**Finding the strain along [010] under uniaxial stress at which HfSi2O6 (C222) has the desired uniaxial stress**

This search concerns HfSi2O6 (C222): which strain along [010] under uniaxial stress brings its uniaxial stress to 1.50 GPa, within 0.20 GPa? Each run is a calculation with PBE in VASP. The runs are restricted to the settings -2, -1, +1 and +2 %. Intermediate values cannot be computed.

The search begins at -1 %, with a result of -0.75 GPa.

As more stretching needs more tensile stress, and the present result is too low, the setting +2 % lies on the appropriate side. Its run gives 1.60 GPa.

This value meets the tolerance, and no further runs are needed.

Interpolating between the runs gives about +1.87 % for a value of exactly 1.50 GPa.